The target is an effective electron mass of 0.38 mₑ, within 0.01 mₑ, among 12 crystals that contain cadmium. Each candidate is calculated in turn with PBE, using FLEUR. All structures were first relaxed with PBEsol.

Known values of the band gap from earlier calculations are collected for all candidates here.

```
candidate,band gap (eV)
CdPbTe2 (P3m1),0.764
CdSe (zinc blende),0.600
Ga3InCd2O8 (R-3m),1.430
MgCd2Te3 (P3m1),1.148
CaCdO2 (P-4m2),1.428
CdF2 (fluorite),3.116
Cs2CdPbF6 (Fm-3m),3.700
K4CdAs2 (R-3m),0.707
Cd2BrCl3 (P-6m2),1.103
Mg2ZnCdO4 (R-3m),1.852
CdS (zinc blende),1.153
LiCdP (half-Heusler),0.742
```

For crystals that contain cadmium, earlier results show that the effective electron mass is mostly larger where the band gap is larger. This rule guides which candidate comes next. A first calculation, for K4CdAs2, yields 0.24 mₑ. With the result too low, CaCdO2 is chosen for its larger band gap of 1.428 eV. It returns 0.32 mₑ. A straight line through the last two results puts the target at a band gap of about 1.969 eV. Of the remaining candidates, Mg2ZnCdO4 comes nearest (1.852 eV) and gives 0.26 mₑ. Mg2ZnCdO4 does not follow the rule of thumb: its result lies further from the target. The band gap is only part of the picture. Since the result falls short of the target, CdF2 follows, its band gap being larger at 3.116 eV. The result is 0.38 mₑ. This is the crystal the search was looking for, found after four runs.